### Biaxial strain in the (0001) plane as a control on the volume per atom of CdHgAsI (R3m)

This section traces a search for the biaxial strain in the (0001) plane at which the volume per atom of CdHgAsI (R3m) equals 30.9 Å³, within 0.1 Å³, based on LDA calculations performed in VASP 6.6.1. Calculations are available only at the following settings: -3, -2, -1 and 0 %.

The search opens with a run at 0 %, which gives 31.8 Å³.

The current value is too high, and the physics offers a clear guide here: stretching a crystal usually gives it more volume. Following this, the search turns to -2 %, where the value is 30.9 Å³.

This meets the target of 30.9 Å³ within the tolerance, which concludes the search after two runs.